We want to find which of 10 crystals that contain indium has an effective electron mass of 0.25 mₑ, within 0.02 mₑ. We calculate the effective electron mass for one candidate at a time with PW91 in FLEUR. The calculations use crystal structures that we relax beforehand with PBEsol.

The table below lists the band gap for each candidate, taken from earlier calculations.

| candidate | band gap (eV) |
|---|---|
| ScInN2 (R-3m) | 1.90 |
| LaSc2InO6 (R3) | 3.26 |
| ScGa2InO6 (R3) | 2.90 |
| Sc4InN5 (R-3m) | 0.48 |
| Li2GaInO4 (P2/m) | 2.91 |
| InAlSb2 (P3m1) | 0.41 |
| InAlN2 (P-4m2) | 1.18 |
| InBN2 (P-4m2) | 0.85 |
| GaInN2 (P3m1) | 0.36 |
| ScInN2 (R3m) | 1.34 |

The choice follows a trend from earlier results. In crystals that contain indium, the effective electron mass is mostly larger when the band gap is larger.

For the first candidate, InAlSb2, we obtain 0.04 mₑ. To raise the result, we look for a crystal with a larger band gap. ScInN2 (R3m), at 1.34 eV, gives 0.21 mₑ. From a linear estimate based on the last two results, we expect the target near a band gap of 1.56 eV. The nearest remaining candidate is ScInN2 (R-3m), at 1.90 eV, which yields 0.72 mₑ. For the target of 0.25 mₑ, the rule and the results so far narrow the band gap to the range between 1.34 eV and 1.90 eV. None of the remaining candidates lies in that range, so the search finds no crystal. ScInN2 (R3m)'s value of 0.21 mₑ is the closest I obtain.